This search goes through 10 crystals that contain carbon one at a time, calculating the minimum direct gap with rev-vdW-DF2 in VASP, until one reaches 0.84 eV within 0.09 eV.

The table lists the known mean atomic mass of every candidate.

| candidate | mean atomic mass (u) |
|---|---|
| CaGeCS (Pmm2) | 39 |
| TeH3CCl3 (P2_1/c) | 31 |
| PbC2O4 (P-1) | 42 |
| ZnGeCS (Pmm2) | 46 |
| MgGeCS (Pmm2) | 35 |
| SnC (wurtzite) | 65 |
| Zn3SeC (R32) | 57 |
| MgC2 (rutile) | 16 |
| AlBCO (P3m1) | 16 |
| CO (P2_13) | 14 |

For crystals that contain carbon, earlier results show that a higher mean atomic mass mostly goes with a smaller minimum direct gap. The choice of candidate follows this.

First up is PbC2O4: its minimum direct gap comes out at 2.72 eV. Too high. A higher mean atomic mass should help, so SnC (65 u) comes next, giving 0.81 eV. This meets the target of 0.84 eV, so it is the crystal in question.